# Search among crystals that contain antimony for a target longitudinal speed of sound

Which of 10 crystals that contain antimony has a longitudinal speed of sound of 4.40 km/s, within 0.06 km/s? To answer this, we calculated the longitudinal speed of sound of the candidates one at a time, with vdW-DF-cx in SIESTA 5.4.2.

For each of the candidates, the volume per atom is available from previous calculations, as shown below.

\begin{tabular}{lrr}
\hline
candidate & structure & volume per atom (Å³) \\
\hline
LiMgSb & half-Heusler & 21.98 \\
In2SbP & P-4m2 & 30.65 \\
RbCdSb & P4/nmm & 33.69 \\
Li2BiSbO6 & R3 & 12.26 \\
AlGa2Sb3 & I-4m2 & 29.70 \\
CsCdSb & P4/nmm & 35.77 \\
GaTlSb2 & P-4m2 & 33.61 \\
Li2TaSbO6 & R3 & 10.71 \\
AlTlSb2 & P-4m2 & 33.60 \\
AlHgSbSe & R3m & 29.53 \\
\hline
\end{tabular}

For crystals that contain antimony, previous results indicate that the longitudinal speed of sound tends to be lower where the volume per atom is larger, and the choice of the next candidate followed this trend.

Our starting point was AlGa2Sb3, for which the calculation gave 4.26 km/s. This is too low, so we turned next to a crystal with a smaller volume per atom, namely AlHgSbSe, whose volume per atom is 29.53 Å³. It gave 3.62 km/s. The calculation for AlHgSbSe did not follow the rule of thumb and led away from the target, so the volume per atom cannot be the whole story. We pressed on with the remaining candidates. As that fell short of the target, Li2BiSbO6 followed, a crystal with a smaller volume per atom (12.26 Å³), and it gave 4.44 km/s. That matches the target of 4.40 km/s, and the search was complete.